Calculations with PBE, run in Quantum ESPRESSO, are used to find the pressure that gives Cu3AsP2Cl2 (Fmm2) a density of states near the Fermi level of 0.322 states/eV per atom within 0.008 states/eV per atom. The runs are restricted to the settings 0, 1.5, 3, 4.5 and 6 GPa. Intermediate values cannot be computed.

A first run is made at 1.5 GPa. It gives 0.401 states/eV per atom. Since the result lies above the target and the direction is not yet known, a second run is made at 4.5 GPa, giving 0.326 states/eV per atom. Since this is within the tolerance, the search is closed, having taken two runs in total.